Which of 8 crystals of two elements has a minimum direct gap of 4.9 eV, within 0.1 eV? To answer this, the minimum direct gap of one candidate after another is calculated with HLE17 in VASP 6.6.1. Structural relaxation was carried out in advance with HSE06, and the values were calculated for those structures.

For all candidates, the mean atomic mass is known in advance, as shown below.

| candidate | mean atomic mass (u) |
|---|---|
| BeTe (zinc blende) | 68.3 |
| CaO (rock salt) | 28.0 |
| SiGe (zinc blende) | 50.4 |
| GeTe (R3m) | 100.1 |
| BN (wurtzite) | 12.4 |
| ZnTe (wurtzite) | 96.5 |
| ZrO2 (P2_1/c) | 41.1 |
| HfO2 (P4_2/nmc) | 70.2 |

Previous work on crystals of two elements indicates that a higher mean atomic mass usually accompanies a smaller minimum direct gap. This relation helps decide which candidate to try next. For BeTe, the first candidate, the result is 4.4 eV. The result lies below the target, so the next choice is SiGe, with a lower mean atomic mass of 50.4 u. This gives 1.6 eV. The result for SiGe went in the opposite direction to what the rule of thumb suggests, so the mean atomic mass is not the whole story. We go on with the search. To raise the value toward the target, we move to a lower mean atomic mass with CaO, whose mean atomic mass is 28.0 u. Its result is 4.9 eV. This is the crystal the search was looking for, so no further candidates need to be checked.